At which biaxial strain in the (0001) plane does Y3Sc2InN6 (P3m1) reach a volume per atom of 13.200 Å³, within 0.020 Å³? We settle this with PET-MAD-S 1.6 calculations done in UPET. The calculations can be done at -1, -0.5, 0, +0.5 and +1 % and at no other settings.

A first run at -0.5 % yields 13.088 Å³. Our current value was too low. Physics helps here: stretching a crystal usually gives it more volume. That fixes the side of the next setting, 0 %, and the run there gave 13.190 Å³. That meets the target of 13.200 Å³ within the tolerance, which ends the search after two runs.